This section locates the biaxial strain in the (110) plane at which the calculated density of NiSi2 (fluorite) equals 4.53 g/cm³, within 0.01 g/cm³. All runs use optPBE-vdW in VASP. Runs can be carried out only at 0, +0.75, +1.5 and +2.25 %, with no intermediate settings.

The first run, at 0 %, gives 4.64 g/cm³. The value obtained so far is too high. It is known that stretching a crystal usually lowers its density, so the search moves to +1.5 % and obtains 4.57 g/cm³. Drawing a straight line through the last two results points to about +2.36 %. The run at +2.25 %, closest to this, gives 4.53 g/cm³. This value falls inside the tolerance, which concludes the search.